The search covers 14 crystals that contain cobalt. The goal is a quasiparticle mass enhancement of 1.696 within 0.050, calculated for each candidate in turn with PBEsol+DMFT in w2dynamics 1.1.5 on the bands of Quantum ESPRESSO 7.5. You start from structures that were already relaxed with r2SCAN. DMFT describes the paramagnet at 600 K.

The table below lists the maximum lasting d-shell moment of each candidate, taken from earlier calculations.

```
candidate     structure  max. lasting moment of a d shell (μB)
CoPtSiGe         Pmc2_1                                   0.07
CrCo5              Amm2                                   0.53
Co3C               R-3c                                   0.49
AlCoGe           P4/nmm                                   0.12
VCo2Si2          I4/mmm                                   0.74
LuInCo2            Pmma                                   0.91
CoCu7             P-6m2                                   1.13
V2Co4Si3Ge         Amm2                                   1.38
YInCo2             Pmma                                   0.91
Al4CoIr2           R-3m                                   0.26
Ga4Co3Ir          Im-3m                                   0.26
TiCo3        Cu3Au type                                   0.37
CoNiPd2Si4           Pm                                   0.08
Ti2Co3Pt2Ir        C2/m                                   0.53
```

We pick candidates with a simple rule that holds for crystals that contain cobalt: a larger maximum lasting d-shell moment usually comes with a larger quasiparticle mass enhancement.

The search begins with CrCo5. The calculation yields a quasiparticle mass enhancement of 1.806.

The value is too high. Next is Co3C, whose maximum lasting d-shell moment of 0.49 μB is smaller, and the result is 1.887.

With Co3C, the value moves the wrong way. The maximum lasting d-shell moment does not tell the whole story, so you keep searching. Since the value exceeds the target, TiCo3 comes next, with a smaller maximum lasting d-shell moment of 0.37 μB. It gives 1.675.

That matches the target of 1.696, and the search ends after three runs.